The task is to find the pressure at which the lattice parameter a of NbS2 (P6_3/mmc) reaches 3.3074 Å, within 0.0040 Å. Calculations with rev-vdW-DF2 in Quantum ESPRESSO answer it. Only 0, 2, 4, 6 and 8 GPa can be used. Other settings are not available for runs.

At 6 GPa, the first calculation gives 3.2708 Å.
The value so far is too low. It is known that pressure usually shortens the lattice parameters. The next setting is therefore 4 GPa. It gives 3.2891 Å.
A straight line through the last two runs reaches the target at about 2.0 GPa. The nearest available setting is 2 GPa. It gives 3.3085 Å.
This is within the tolerance. The search ends.